Picking one of the crystals that contain cadmium by its maximum zone-centre phonon frequency without LO shift

The task is to find which of 8 crystals that contain cadmium reaches a maximum zone-centre phonon frequency without LO shift of 353.4 cm⁻¹ ±9.0 cm⁻¹. Candidates are run one by one with PBE in the unnamed code.

The bulk modulus of every candidate is already known from previous calculations:

```
candidate,structure,bulk modulus (GPa)
CdHgTeS,P3m1,39.6
CdTe,wurtzite,35.0
CdHg5Te6,Pm,34.3
ZnCdSnO4,Pmma,129.7
GaCd2CuS4,I-42m,62.1
HgCdTe2,Pmn2_1,34.3
Cr2CdS4,spinel,82.1
Zn3Cd2Te2S3,R3m,48.7
```

Among crystals that contain cadmium, those with a higher bulk modulus have mostly had a higher maximum zone-centre phonon frequency without LO shift in earlier results. That guides which candidate to try.

First up: Zn3Cd2Te2S3, giving 302.6 cm⁻¹. Fell short. Next, GaCd2CuS4, whose bulk modulus is higher at 62.1 GPa, gives 306.0 cm⁻¹. As the value fell short of the target, Cr2CdS4, whose bulk modulus is higher at 82.1 GPa, was calculated next and gave 366.9 cm⁻¹. The search stops here with no candidate found. Both the data so far and the guiding rule point to a bulk modulus between 62.1 GPa and 82.1 GPa. No untried crystal has one in that range. The closest after three runs was the value for Cr2CdS4, 366.9 cm⁻¹.